## A search among films that contain arsenic for a given ionisation energy

The aim is to find, among 11 films that contain arsenic, one whose ionisation energy is 5.80 eV within 0.03 eV. Candidates are done one at a time, with SCAN in GPAW. Before these calculations, all crystal structures had been relaxed with PBE. The candidates and their band gaps from earlier calculations are listed in the table.

```json
[
  {"candidate": "Ga2AsP(100)", "crystal structure": "C2/m", "film": "13.1 Å", "band gap (eV)": 0.3},
  {"candidate": "AlGa2As3(11-20)", "crystal structure": "P3m1", "film": "8.1 Å", "band gap (eV)": 1.3},
  {"candidate": "GaAs(110)", "crystal structure": "zinc blende", "film": "12.2 Å", "band gap (eV)": 1.1},
  {"candidate": "InAs(110)", "crystal structure": "–", "film": "13 Å, As at the surface", "band gap (eV)": 0.7},
  {"candidate": "AlGa2AsP2(11-20)", "crystal structure": "P3m1", "film": "4.0 Å", "band gap (eV)": 2.2},
  {"candidate": "Ga2InAsP2(100)", "crystal structure": "–", "film": "8 Å, As at the surface", "band gap (eV)": 1.5},
  {"candidate": "Ga3AlAs4(010)", "crystal structure": "Cm", "film": "4.1 Å", "band gap (eV)": 2.1},
  {"candidate": "Al3As2P(11-20)", "crystal structure": "P3m1", "film": "8.0 Å", "band gap (eV)": 1.5},
  {"candidate": "AlGa2As2P(11-20)", "crystal structure": "P3m1", "film": "10.0 Å", "band gap (eV)": 1.1},
  {"candidate": "AlAs(110)", "crystal structure": "zinc blende", "film": "10.1 Å", "band gap (eV)": 1.1},
  {"candidate": "Al6As5P(10-10)", "crystal structure": "P31m", "film": "6.0 Å", "band gap (eV)": 1.3}
]
```

The candidates are films that contain arsenic. In earlier results for such crystals, a larger band gap mostly went with a higher ionisation energy. This rule guides the search. The search starts with Al3As2P(11-20). The result is 5.75 eV. The value is too low. So the next pick is Ga3AlAs4(010), whose band gap is larger, at 2.1 eV. It gives 5.80 eV. This crystal meets the target of 5.80 eV. The search stops here.